For LiH (rock salt), the biaxial strain in the (111) plane yielding a mean nearest-neighbour distance of 1.916 Å to within 0.002 Å is sought. MACE-MPA-0+D3(BJ) calculations with MACE 0.3.16 are used for this purpose. No settings other than -3, -2, -1 and 0 % were available for the calculations.

At 0 %, a value of 1.950 Å is obtained.
−1 % was tried next, because the value so far was too high and stretching a crystal usually moves its atoms apart. It gave 1.939 Å.
From a straight line through the two most recent results, the target is expected at about −3.1 %. At −3 %, the nearest available setting, 1.917 Å is obtained.
The target of 1.916 Å is thus met within the tolerance, and no further runs were required.

The runs are summarized below in chronological order.

```
strain (%)	mean nearest-neighbour distance (Å)
0	1.950
-1	1.939
-3	1.917
```